To pin down the pressure at which KSnI2Br (Amm2) had a volume per atom of 39.45 Å³, within 0.50 Å³, a series of r2SCAN runs was made in VASP 6.6.1. Only a fixed set of settings was available for the simulations: 0, 1.5, 3 and 6 GPa.

The initial run was made at 0 GPa and gave 46.27 Å³. The value so far was too high. Since pressure lowers the volume per atom, the next run used 1.5 GPa, which gave 42.33 Å³. The last two runs, joined by a straight line, pointed to roughly 2.6 GPa. At 3 GPa, the closest setting on offer, the result was 39.74 Å³. This result fell within the tolerance, so no further runs were needed. In all, the search took three runs.